**Finding the strain along [001] under uniaxial stress at which HfSi2GeSn2N8 (Cm) reaches a given density**

We want to find the strain along [001] under uniaxial stress that brings the density of HfSi2GeSn2N8 (Cm) to 6.982 g/cm³, with a tolerance of 0.007 g/cm³, using PBEsol calculations in Quantum ESPRESSO 7.5. Runs are available only at -1.6, -0.8, 0, +0.8 and +1.6 %, and no intermediate settings may be used.

A first calculation at 0 % yields 7.051 g/cm³. So far the value is too high. Since stretching a crystal usually lowers its density, the next setting should lie on the side that corrects this, and we therefore try +1.6 %, which gives 6.983 g/cm³. The result is within the tolerance of the target, so we stop here, having made two runs.